# Finding the pressure that gives Ta3Ru5W2 (P2/m) the mean nearest-neighbour distance I want

The aim is to locate the pressure for which the mean nearest-neighbour distance of Ta3Ru5W2 (P2/m) comes to 2.610 Å within 0.002 Å, using PET-OMat-S in UPET 0.3.1. Keep in mind that the available settings are limited to 0, 4, 8, 12 and 16 GPa.

The first run, at 0 GPa, gives 2.640 Å.

The value so far is too high, and since pressure usually brings the atoms closer together, the next setting to try is 8 GPa, which gives 2.619 Å.

From a straight line through the last two runs, the target should be met at around 11.4 GPa. The closest setting is 12 GPa, and it gives 2.609 Å.

That meets the target within the tolerance, so we can stop here.